With PBE+D3(BJ) in the unnamed plane-wave code, 14 point defects in crystals that contain antimony are calculated one at a time until a change in volume per atom within 0.1 % of -0.9 % is found. Values of distance to the site's neighbours from earlier calculations are given for all candidates in the table below.

| candidate | crystal structure | defect | mean distance to neighbours (Å) |
|---|---|---|---|
| AgSbI4 | P3m1 | Bi-doped, cell of 24 atoms | 3.1642 |
| Bi2Sb2Te5S | Pm | As-doped, cell of 40 atoms | 2.8302 |
| Sb4Te3Se3 | C2/m | 16.7% Cl | 2.9275 |
| Sb2S3 | R-3m | 12.5% Pb, −0.5% biaxial strain in the (0001) plane | 2.8810 |
| Sb4As3Br3 | C2/m | Cl-doped, cell of 30 atoms | 3.1594 |
| SnSbPS6 | R3 | In-doped, cell of 36 atoms | 2.6698 |
| Bi3SbTe6 | P1 | As-doped, cell of 30 atoms | 2.8481 |
| InSbTe2S | R3m | P-doped, cell of 35 atoms | 2.8334 |
| InSb3Te6 | R3m | I-doped, cell of 40 atoms | 3.1731 |
| BiSbTeSe2 | R3m | As-doped, cell of 35 atoms | 2.7408 |
| SbI3 | R-3 | Ge-doped, −0.5% biaxial strain in the (0001) plane, cell of 32 atoms | 2.9094 |
| ZnSiSb2 | R3m | Ga-doped, cell of 28 atoms | 2.6299 |
| SbI3Cl8 | P-1 | O-doped, cell of 36 atoms | 1.8466 |
| Bi2Sb4Te9 | Cm | Br-doped, cell of 30 atoms | 3.2316 |

Among point defects in crystals that contain antimony, earlier calculations indicate that a larger distance to the site's neighbours usually goes with a larger change in volume per atom, and the search is guided accordingly.

The calculation of Sb2S3 with 12.5% Pb, as first candidate, yields -0.6 %.

This is too high, so a crystal with a smaller distance to the site's neighbours is taken next: As-doped Bi2Sb2Te5S, with 2.8302 Å. It gives -0.9 %.

This is the crystal that was sought, and the search ends.